Which biaxial strain in the (001) plane yields a density of 4.52 g/cm³ (within 0.01 g/cm³) for Mg3Cu3As4 (P-43m)? We answer with PBE calculations in VASP 6.6.1. Runs are possible at 0, +1, +2 and +3 %, and at no other setting.

A first run at 0 % returns 4.58 g/cm³.

The current result is too high. We use the fact that stretching a crystal usually lowers its density and choose +2 % as the next setting. This run gives 4.51 g/cm³.

We accept this result, since it falls within the tolerance around the target 4.52 g/cm³. The search ends after two runs.